The task: find which of 14 crystals of space group R32 reaches a maximum zone-centre phonon frequency without LO shift of 634 cm⁻¹, within 20 cm⁻¹, calculating one candidate at a time with PET-OMat-S in UPET.

Known values of mean nearest-neighbour distance from earlier calculations:

```json
[
  {"candidate": "V2Al3As3", "mean nearest-neighbour distance (Å)": 2.57},
  {"candidate": "Cr3Mo3Pb2", "mean nearest-neighbour distance (Å)": 2.61},
  {"candidate": "Zr3Te2S", "mean nearest-neighbour distance (Å)": 2.82},
  {"candidate": "Mn3Fe8Co", "mean nearest-neighbour distance (Å)": 2.41},
  {"candidate": "Cr3Mo3Sn2", "mean nearest-neighbour distance (Å)": 2.55},
  {"candidate": "Nb5Mo3", "mean nearest-neighbour distance (Å)": 2.66},
  {"candidate": "CrFeO3", "mean nearest-neighbour distance (Å)": 2.00},
  {"candidate": "Au5Bi", "mean nearest-neighbour distance (Å)": 2.93},
  {"candidate": "Zr3Ta2Al", "mean nearest-neighbour distance (Å)": 3.03},
  {"candidate": "Nb3W5", "mean nearest-neighbour distance (Å)": 2.65},
  {"candidate": "HfFe2PbO6", "mean nearest-neighbour distance (Å)": 2.03},
  {"candidate": "W3P2C", "mean nearest-neighbour distance (Å)": 2.36},
  {"candidate": "Zr3Nb2Al", "mean nearest-neighbour distance (Å)": 3.02},
  {"candidate": "Ta5Mo3", "mean nearest-neighbour distance (Å)": 2.67}
]
```

Earlier results for crystals of space group R32 show that those with a larger mean nearest-neighbour distance mostly have lower values of maximum zone-centre phonon frequency without LO shift. This guides the choice. For Cr3Mo3Pb2, the first candidate, the maximum zone-centre phonon frequency without LO shift is 216 cm⁻¹. Too low. Moving to a smaller mean nearest-neighbour distance, the next candidate is CrFeO3 (2.00 Å), which yields 638 cm⁻¹. That meets the target of 634 cm⁻¹, and the search stops after two runs.